Which of 12 crystals that contain tin has an effective hole mass of 0.546 mₑ, within 0.020 mₑ? The effective hole mass is calculated for one candidate at a time with optB88-vdW in CP2K. For each candidate, the band gap has already been calculated. These values are as follows.

```
candidate     structure  band gap (eV)
Hf2SnS6            C2/m          0.532
SnBiSbTe4           R3m          0.353
KLiSn4Cl10         I422          2.855
Tl2SnPbI6          P4/m          1.189
Si3Sn2C5           P3m1          1.256
Sn5Te2SeS2         I4mm          0.384
SnPb3Te4          Pm-3m          0.354
Ge3SnSe2S2           Pm          1.016
SnC              P6_3mc          1.210
CsSnI2Cl         P4/mmm          0.599
Ge2Sn2TeSe2S         Pm          0.570
HfSnO3              R-3          2.486
```

For crystals that contain tin, previous results indicate that the effective hole mass is mostly larger where the band gap is larger. The choice of candidates is guided accordingly.

The first candidate is Ge2Sn2TeSe2S, with an effective hole mass of 0.315 mₑ. The last value being too low, Tl2SnPbI6 follows, with a larger band gap of 1.189 eV. It returns 0.207 mₑ. Against expectation, Tl2SnPbI6 gives a value further from the target. Band gap evidently does not decide the outcome alone, and the search proceeds. Being too low, the last result points to a larger band gap. HfSnO3, with 2.486 eV, is calculated next and gives 0.608 mₑ. The last value being too high, Si3Sn2C5 follows, with a smaller band gap of 1.256 eV. It returns 0.547 mₑ. This crystal therefore meets the requirement, and the search concludes after four runs.